## Search across crystals that contain hydrogen for a given minimum direct gap

The aim is to find, among 9 crystals that contain hydrogen, one with a minimum direct gap of 2.84 eV within 0.07 eV. Candidates are calculated one by one using SG4 in VASP. Before these calculations, all structures had been relaxed with r2SCAN+D3(BJ).

The candidates, with their known values of mean atomic mass, are as follows.

```
candidate      structure  mean atomic mass (u)
H2C4SN            P2_1/c                    12
H2C5S2BrN2        P2_1/c                    20
H2C3S2            P2_1/c                    15
H2Se6C7              P-1                    37
H2C7S6               P-1                    19
Te6H2C7              P-1                    57
H2C7O6               P-1                    12
H5C9SClO             P-1                    12
SnH20Se2C8Cl4     P2_1/c                    15
```

Earlier results for crystals that contain hydrogen show that those with a higher mean atomic mass mostly have a smaller minimum direct gap, and this guides the choice of the next candidate.

The calculation for H2Se6C7, the first candidate, yields a minimum direct gap of 0.90 eV. As the value falls short of the target, a crystal with a lower mean atomic mass is chosen next. This is H2C4SN, at 12 u, and the result is 2.88 eV. This is the crystal the search was looking for, so it ends here.